For MoB (I4_1/amd), which pressure gives a lattice parameter a of 3.067 Å? A result within 0.001 Å counts. We find out with LDA in the unnamed code. Keep the available settings in mind. They are 0, 2, 4 and 6 GPa, and nothing in between.

The first try is at 0 GPa, and it gives 3.084 Å. With the value too high, we look to what we know: pressure usually shortens the lattice parameters. This points to 4 GPa, which gives 3.073 Å. Using a straight line through the last two runs, we expect the target near 6.2 GPa. The closest setting is 6 GPa, and it gives 3.067 Å. The search ends here, after three runs, since this result meets the target within the tolerance.